### Shortest interatomic distance of SnTe (rock salt) as a function of uniaxial strain along y

At which uniaxial strain along y does SnTe (rock salt) reach a shortest interatomic distance of 3.13 Å, to within 0.01 Å? This is settled by PBE calculations run in the unnamed code. We can run at -2.98, -2.32, -0.85 and 0 %, with nothing in between.

At 0 %, the first calculation returns 3.21 Å. With the value too high and the fact that stretching a crystal usually moves its atoms apart, -0.85 % is the next setting to run. It yields 3.18 Å. A straight line through the last two runs reaches the target near -2.27 %. The nearest available setting is -2.32 %, which gives 3.13 Å. That is within tolerance, so the search stops here.

All runs described above are listed below in the order they were made.

| strain (%) | shortest distance (Å) |
|---|---|
| 0 | 3.21 |
| -0.85 | 3.18 |
| -2.32 | 3.13 |